Finding the biaxial strain in the (0001) plane that gives La2O3 (P6/mmm) the right density

The aim here is to find the biaxial strain in the (0001) plane at which the density of La2O3 (P6/mmm) reaches 4.856 g/cm³, within 0.020 g/cm³. Calculations with PBEsol in Quantum ESPRESSO 7.5 provide the answer. Because runs can only be performed at -2, -1, 0, +1 and +2 %, the question comes down to choosing among these settings.

The first run, at 0 %, gives 4.825 g/cm³.

It is known that stretching a crystal usually lowers its density. Since the value found so far is too low, the search shifts accordingly to -2 %, where the result is 4.981 g/cm³.

As the target sits between the results at -2 % and 0 %, the setting -1 % in between is tried next. The result is 4.902 g/cm³.

In the end no setting hits the mark. The neighbouring settings -1 % and 0 % give results that bracket the target of 4.856 g/cm³, yet neither falls within the tolerance. The closer of the two is 0 %, at 4.825 g/cm³, and a straight line between the two results would reach the target at roughly -0.4 %.